The pressure at which LuYSi2O7 (C2) reaches a target maximum zone-centre phonon frequency without LO shift

We ask at which pressure the maximum zone-centre phonon frequency without LO shift of LuYSi2O7 (C2) reaches 1084.46 cm⁻¹, within 1.00 cm⁻¹. We answer this with PBEsol calculations in VASP. Calculations are available only at 0, 1.5, 3, 4.5 and 6 GPa.

At 0 GPa, the first calculation yields 1072.70 cm⁻¹. A value that is too low results from the first, extreme setting. Only the settings on one side stay in play. 3 GPa follows and gives 1084.95 cm⁻¹. The search is complete after two runs, as this result lies within the tolerance.